This section searches 11 films that contain indium for one with a band gap of 0.64 eV. A deviation of 0.05 eV is allowed. Each candidate is calculated separately with PBEsol in VASP 6.6.1.

We begin with known values. The following table gives the mean nearest-neighbour distance of each candidate from earlier calculations.

```
candidate          crystal structure                     film  mean nearest-neighbour distance (Å)
InSb(10-10)                 wurtzite                    8.0 Å                                2.791
GaInSb2(100)                  Pmn2_1                    8.9 Å                                2.679
AlIn2SbAs2(010)                 Imm2                    4.3 Å                                2.562
Y3Mg3InTl2(10-10)                  –  13 Å, In at the surface                                2.980
InNi2AuBi(11-20)                P3m1                    6.5 Å                                2.585
InPd2Sb(100)                  Pmn2_1                    5.9 Å                                2.633
Ga3In2As3P2(010)                Imm2                    4.1 Å                                2.399
AlIn2Sb2As(010)                 Imm2                   19.9 Å                                2.622
Hf2In2O7(010)                   C2/m                    4.5 Å                                1.979
Ti3In(0001)                 P6_3/mmc                    4.7 Å                                2.695
Ga4InSbAs4(11-20)                R3m                    8.3 Å                                2.478
```

Earlier results for films that contain indium show a trend. Those with a larger mean nearest-neighbour distance mostly have a smaller band gap. We use this to guide the choice.

First, Y3Mg3InTl2(10-10) is calculated. The result is 0.00 eV. The value lies below the target. A crystal with a smaller mean nearest-neighbour distance is therefore next. This is InSb(10-10), at 2.791 Å. The result is 0.66 eV. The result lies within the tolerance. This crystal is the answer, found after two runs.